### Tuning the density of FeN (zinc blende) by biaxial strain in the (001) plane

The question is which biaxial strain in the (001) plane gives FeN (zinc blende) a density of 6.08 g/cm³, within 0.01 g/cm³. Runs at several settings with PBE in CP2K answer it. For reference, the available settings are -2.4, -1.2, 0, +1.2 and +2.4 %, and no others.

The search starts at 0 %, with a result of 6.12 g/cm³.

So far the result is too high, and stretching a crystal usually lowers its density. The search therefore continues with +2.4 %, and the value becomes 6.03 g/cm³.

From the last two runs, a linear estimate gives roughly +1.1 %. The next run is at +1.2 %, the nearest available setting, with a result of 6.08 g/cm³.

This falls within the tolerance, so the search is complete.